### Screening of crystals that contain aluminium for band gap

This memo describes a search among 11 crystals that contain aluminium for one with a band gap of 2.273 eV, within 0.200 eV. Candidates are calculated one by one with B3LYP in VASP. Prior to these calculations, all structures were relaxed with PBEsol.

For all candidates, the mean atomic mass is available in advance, as given in the following table.

```json
[
  {"candidate": "ScAlGaBiO6", "structure": "R3", "mean atomic mass (u)": 45},
  {"candidate": "Y2ScAlGaN5", "structure": "Cm", "mean atomic mass (u)": 39},
  {"candidate": "GaAlN2", "structure": "Cm", "mean atomic mass (u)": 31},
  {"candidate": "Y2ScAlO6", "structure": "R3", "mean atomic mass (u)": 35},
  {"candidate": "AlGaIn4As6", "structure": "Cm", "mean atomic mass (u)": 84},
  {"candidate": "AlGaIn2As4", "structure": "R3m", "mean atomic mass (u)": 78},
  {"candidate": "Al3InP4", "structure": "P-43m", "mean atomic mass (u)": 40},
  {"candidate": "GaAlSb2", "structure": "P-4m2", "mean atomic mass (u)": 85},
  {"candidate": "ScAlGaInO6", "structure": "Cm", "mean atomic mass (u)": 35},
  {"candidate": "AlGaInP3", "structure": "P3m1", "mean atomic mass (u)": 51},
  {"candidate": "Sc4AlInN6", "structure": "Cm", "mean atomic mass (u)": 34}
]
```

The selection relies on a trend seen in earlier results for crystals that contain aluminium: those with a higher mean atomic mass mostly have a smaller band gap. For Y2ScAlGaN5, the first candidate, the calculated band gap is 2.494 eV. The result lies above the target, so Al3InP4 is taken next because of its higher mean atomic mass of 40 u. It gives 3.045 eV. The result for Al3InP4 moved away from the target, contrary to the rule of thumb. This indicates that the mean atomic mass is not the sole factor. The search continues. Since the result exceeds the target, the next candidate should have a higher mean atomic mass. This is AlGaInP3 (51 u), which gives 2.356 eV. This is the crystal in question, and no further candidates are examined.